In this example we ask which of 11 films that contain silicon has an ionisation energy of 4.895 eV, within 0.200 eV. The ionisation energy is calculated for one candidate at a time, using PBE0@PBE in GPAW. The geometry of each crystal was fixed in advance by a relaxation with r2SCAN. For each candidate, the band gap is known from earlier calculations and is shown below.

```
candidate       crystal structure              film  band gap (eV)
HfSiO4(110)              I4_1/amd             4.6 Å          6.554
SiC(110)              zinc blende   9.2 Å, H-capped          3.619
LiSi2N3(110)               Cmc2_1             4.6 Å          5.258
Al2SiGeO7(010)                 Cm            11.8 Å          5.590
Si2Sn(100)                  I-4m2   6.1 Å, H-capped          2.317
Si5Ge(100)                   Imm2   7.8 Å, H-capped          2.552
SiO2(0001)                 P3_221             5.5 Å          6.275
Li2SiO3(110)               Cmc2_1            14.0 Å          6.584
HfSiC2(11-20)                 R3m             8.3 Å          2.128
ZnSi2SnO6(001)               C2/c             5.1 Å          5.972
SiGe5(010)                   Imm2  12.1 Å, H-capped          2.057
```

Within films that contain silicon, earlier results show that the ionisation energy is mostly higher when the band gap is larger. This observation guides the choice that follows. A first calculation is made for Al2SiGeO7(010). The result is 8.817 eV. This is too high, so we next choose a crystal with a smaller band gap: SiGe5(010), whose band gap is 2.057 eV. It gives 4.971 eV. Since the value lies within the tolerance, this is the crystal we set out to find. In total the search required two runs.